The question is which biaxial strain in the (0001) plane gives Ga4TeSeS2 (P3m1) a density of 4.432 g/cm³, to within 0.004 g/cm³. I answered it with rVV10 calculations in the unnamed code. Runs are only available at 0, +0.5, +1 and +1.5 %.

I started at +0.5 % and got 4.461 g/cm³.

Stretching a crystal usually lowers its density. With the current value too high, that points to +1.5 %, and the run there gives 4.407 g/cm³.

A straight line through the last two runs reaches the target at about +1.04 %. The nearest available setting is +1 %, which gives 4.433 g/cm³.

That is within the tolerance, so the search stops here.

Every run above is in the table below, in the order it was made.

| strain (%) | density (g/cm³) |
|---|---|
| 0.5 | 4.461 |
| 1.5 | 4.407 |
| 1 | 4.433 |